The runs below seek the biaxial strain in the (100) plane at which W2Mo2SeS7 (Cm) has a density of 6.74 g/cm³, within 0.03 g/cm³. All of them were carried out with PBE+D3(BJ) in the unnamed plane-wave code. Calculations in this data set can be run only at -2.4, -1.2, 0, +1.2 and +2.4 %, and no intermediate settings are available.

Starting at -1.2 %, the value obtained is 6.89 g/cm³. The value so far was too high, and since stretching a crystal usually lowers its density, the search moved to +1.2 %, which gave 6.62 g/cm³.

A straight line through the last two runs reaches the target at about +0.1 %. The nearest available setting is 0 %, and the run there gives 6.75 g/cm³. This meets the target of 6.74 g/cm³ within the tolerance, and the search stopped after three runs in total.